At what biaxial strain in the (0001) plane does ZrSiC2 (P3m1) attain a volume per atom of 12.978 Å³, to within 0.030 Å³? Calculations with PBEsol in the unnamed code are used to answer this. Within this study, a crystal can be evaluated at -1.6, -0.8, 0, +0.8 and +1.6 % only.

A first calculation is made at 0 % and returns 13.123 Å³. The result up to this point is too high. Given that stretching a crystal usually gives it more volume, the setting -1.6 % is examined next. It gives 12.813 Å³.

According to a linear estimate based on the last two runs, the target should be met at about -0.75 %. At -0.8 %, the nearest setting that can be used, the result is 12.969 Å³. This agrees with the target of 12.978 Å³ within the tolerance, and the search ends after three runs.